The minimum direct gap of InP (zinc blende) as a function of biaxial strain in the (110) plane

We ask at which biaxial strain in the (110) plane the minimum direct gap of InP (zinc blende) reaches 0.72 eV, within 0.03 eV, and answer with GLLB-SC calculations in GPAW 26.7.0. A relaxation with PBE precedes these calculations and fixes the structures. Runs are available at -1.2, 0, +1.2 and +2.4 % and at no other setting.

A first calculation at -1.2 % gives 1.25 eV. The opening run at the edge of the range returns a value above the target. That leaves settings on one side only, and 0 % comes next, with a result of 1.21 eV.

Since the last step goes the right way but stops short, we move on to +1.2 % and get 0.98 eV. A straight line through the two latest points meets the target near +2.6 %. At +2.4 %, the closest available setting, we obtain 0.74 eV. This is within the tolerance, so the search ends.